Finding the shear strain between [1-100] and [11-20] at which ScAlGaN3 (P3m1) reaches a target mean nearest-neighbour distance

At what shear strain between [1-100] and [11-20] does ScAlGaN3 (P3m1) reach a mean nearest-neighbour distance of 2.0890 Å, within 0.0020 Å? Calculations with PBE in VASP can answer that, as follows. Only the following settings can be run: 0, +1.8, +3.6 and +5.4 %.

A first run at 0 % comes out at 2.1247 Å. The first run used a setting at one end of the range, and its value came out too high. That leaves only the settings on one side, so the next run uses +1.8 %. It gives 2.1130 Å. From a straight line through the two most recent results, the target should be at about +5.5 %. The run at +5.4 %, as close as possible to that, gives 2.0876 Å. That is within tolerance of the target, so the search stops here.

The full list of runs, in the order they were carried out, is below.

```
strain (%)  mean nearest-neighbour distance (Å)
0                                        2.1247
1.8                                      2.1130
5.4                                      2.0876
```